Maximum zone-centre phonon frequency without LO shift among crystals of space group P3m1

We looked for a crystal among 16 crystals of space group P3m1 whose maximum zone-centre phonon frequency without LO shift is 545.70 cm⁻¹, with a tolerance of 30.00 cm⁻¹. Each candidate was calculated in turn with PBE in VASP 6.6.1.

For each candidate, the volume per atom is known from previous calculations:

```
candidate   volume per atom (Å³)
TaVN2                      11.89
Ga3P2N                     17.77
Hg4TeSe2S                  31.34
MgCdTe2                    35.37
ZrTaC                      15.40
Al3BN4                      9.53
CuBiO2                     16.74
ZrCdSeC                    23.41
CdPbSe2                    34.77
Si3Ge5                     22.36
Zn2CdS3                    22.10
Li3LaSbP                   20.47
Sc2InBN4                   13.07
MgZn3Te2S2                 25.48
Al3GaPN3                   12.83
Mg2ZnTe2S                  29.22
```

Previous results for crystals of space group P3m1 suggest that the volume per atom and the maximum zone-centre phonon frequency without LO shift tend to move in opposite directions: a larger volume per atom mostly means a lower maximum zone-centre phonon frequency without LO shift. We let this guide our choice. We started with Al3GaPN3, which gives 716.57 cm⁻¹. The result is too high. Ga3P2N, with a volume per atom of 17.77 Å³, is a candidate with a larger volume per atom, and it gives 550.20 cm⁻¹. That is close enough, so this is the one.